### Finding the strain along [0001] under uniaxial stress at which CaMg2Bi2 (P-3m1) reaches a set density

At which strain along [0001] under uniaxial stress does the density of CaMg2Bi2 (P-3m1) reach 5.78 g/cm³, within 0.01 g/cm³? I answer this with LDA calculations in SIESTA 5.4.2. Runs are possible at -1.5, 0, +1.5 and +3 %, and at no settings outside this list.

The run at -1.5 % comes first and gives 5.93 g/cm³. So far the result has been too high. Stretching a crystal usually lowers its density, which is why I chose 0 % for the next run. The result was 5.88 g/cm³.

From the last two runs, a linear estimate gives roughly +3.0 %. I use +3 %, as close as the settings allow, and get 5.77 g/cm³. With that, the target is met and no further runs are needed.